I search for the pressure at which the minimum direct gap of N2O (Pnma) comes to 10.749 eV, accepting a deviation of 0.050 eV. Each run is an evGW0@PBEsol calculation in VASP 6.6.1. I took the crystal structures from earlier relaxations with HSE06+D3. The settings available to me are 0, 1, 2 and 4 GPa, and nothing in between.

A first run at 4 GPa yields 10.454 eV. Starting from the extreme setting gave a value that is too low, so I move inward to 2 GPa. The result is 10.719 eV. I am now within the tolerance of the target and stop after two runs.